### Picking out a crystal with the right ionisation energy from films that contain strontium

Here we search among 15 films that contain strontium for an ionisation energy of 4.686 eV. A result within 0.200 eV counts as a match. We calculate the candidates one after another with HSE06@PBE in GPAW 26.7.0. Before these calculations, the crystal structures had been relaxed with PBEsol.

Earlier calculations give us the band gap of every candidate. These values are collected in the following table.

```
candidate        crystal structure                     film  band gap (eV)
SrSiN2(010)                 P2_1/c                    7.3 Å            3.0
Ba3Sr2S5(110)                    –  11 Å, Sr at the surface            2.7
SrSe(110)                rock salt                    6.6 Å            2.0
Sr3GaN3(0001)               P6_3/m                   13.4 Å            1.6
SrSO3(010)                  P2_1/m                   10.5 Å            5.5
SrCdF4(11-20)                 R-3m                    5.9 Å            6.0
SrSnS3(010)                   Pnma                    7.7 Å            1.9
SrZnO2(001)                   Pnma                   16.9 Å            3.7
SrTe(110)                rock salt                   14.0 Å            2.3
SrMoSnO6(11-20)               P312                   10.7 Å            3.5
BaSrSn2S4(010)                   –  12 Å, Sr at the surface            2.4
BaSrI2F2(010)               P2_1/m                    4.6 Å            5.4
Sr4Sb2O(100)                I4/mmm                    9.9 Å            0.9
SrSnO2(010)                 P2_1/m                    4.4 Å            3.0
SrCd2As2(10-11)              P-3m1                    6.8 Å            1.4
```

Earlier results for films that contain strontium show that those with a larger band gap mostly have a higher ionisation energy as well. We can use this to guide our choice among the candidates.

We begin the search with SrCdF4(11-20). The result is 8.179 eV. Since the value exceeds the target, the next candidate should have a smaller band gap. The calculation for BaSrSn2S4(010), whose band gap is 2.4 eV, gives 4.416 eV. From a straight line through the two most recent results, we aim for a band gap of about 2.7 eV. The nearest candidate left is Ba3Sr2S5(110), at 2.7 eV, and the calculation gives 4.807 eV. This falls within the tolerance, so the search is complete after three runs, and this crystal is our answer.